### Searching among strontium-doped crystals for a wanted substitution energy

Our question: among 12 strontium-doped crystals, which one has a substitution energy of 3.4 eV, to within 0.1 eV? Each candidate is calculated separately with MACE-MPA-0 in MACE 0.3.16.

The following table collects the change in volume per atom of each candidate from earlier calculations.

| candidate | crystal structure | defect | change in volume (%) |
|---|---|---|---|
| Sc3Al2N5 | C2/m | Sr-doped, cell of 30 atoms | 4.00 |
| BaPtP | P2_13 | Sr-doped, cell of 24 atoms | -0.76 |
| Y3ScCu4 | Im-3m | Sr-doped, cell of 32 atoms | 2.17 |
| LaYScAlO6 | R3 | Sr-doped, cell of 40 atoms | 0.85 |
| BaNaPdH3 | P6_3/mmc | Sr-doped, cell of 36 atoms | 2.09 |
| Th5Bi3 | P6_3/mcm | Sr-doped, cell of 32 atoms | 0.41 |
| YSc2AlN4 | P2/m | Sr-doped, cell of 32 atoms | 4.01 |
| EuB6 | Pm-3m | Sr-doped, cell of 28 atoms | 0.59 |
| YNi5 | P6/mmm | Sr-doped, cell of 36 atoms | 1.06 |
| K | bcc | Sr-doped, cell of 32 atoms | -1.28 |
| BaSi2 | P6/mmm | Sr-doped, cell of 36 atoms | -0.79 |
| La3Ag4Sn4 | Immm | Sr-doped, cell of 33 atoms | 0.41 |

Among strontium-doped crystals, earlier results show that the substitution energy is mostly higher when the change in volume per atom is larger. This guides our choice of candidate. Starting with Sr-doped BaSi2, we get a substitution energy of 0.0 eV. The result is below the target. Following the rule of thumb, we move to a larger change in volume per atom and choose Sr-doped Y3ScCu4 (2.17 %), which gives 0.5 eV. We are below the target, so we go to Sr-doped YSc2AlN4, whose change in volume per atom of 4.01 % is larger. This gives 3.4 eV. This is within the tolerance of the target, so this crystal is the one we were looking for.